Among 12 crystals of three elements, we seek one with a mean nearest-neighbour distance of 1.798 Å within 0.040 Å. The mean nearest-neighbour distance is calculated for one candidate at a time with r2SCAN in the unnamed code.

For every candidate, the mean atomic mass is available beforehand and is summarized in the table.

| candidate | structure | mean atomic mass (u) |
|---|---|---|
| Al5GaP6 | P3m1 | 33 |
| BeSO4 | F-43m | 18 |
| AlCo2O4 | spinel | 30 |
| HfAlCu2 | P4mm | 83 |
| InSbS4 | Cmmm | 61 |
| TiTaC | P3m1 | 80 |
| TaNbPd2 | Pmma | 122 |
| Zr4CN3 | P4/mmm | 52 |
| ZrSi3O8 | P-4m2 | 25 |
| HfMoC | P3m1 | 95 |
| ZnAg6Si | Pmm2 | 93 |
| Hf3WC4 | P4/mmm | 96 |

Earlier results for crystals of three elements show that those with a higher mean atomic mass mostly also have a larger mean nearest-neighbour distance. This tendency guides the choice of candidates.

For the first candidate, TaNbPd2, the calculation yields 2.696 Å.

The result being too high, the search proceeds to Zr4CN3, whose mean atomic mass of 52 u is lower. It returns 2.292 Å.

This result is too high, so a crystal with a lower mean atomic mass is chosen next: BeSO4, with a mean atomic mass of 18 u. It gives 1.482 Å.

The linear estimate based on the preceding two results gives a mean atomic mass of roughly 31 u. We therefore calculate AlCo2O4 (30 u), the closest remaining candidate, and obtain 1.856 Å.

A linear estimate places the target at a mean atomic mass of about 28 u. Among the candidates still available, ZrSi3O8 (25 u) lies nearest and returns 1.638 Å.

After five runs, no crystal satisfying the criterion was identified. The closest result is 1.856 Å for AlCo2O4. According to the guiding rule and the data collected, the sought crystal should exhibit a mean atomic mass between 25 u and 30 u, and none of the candidates not yet examined lies there.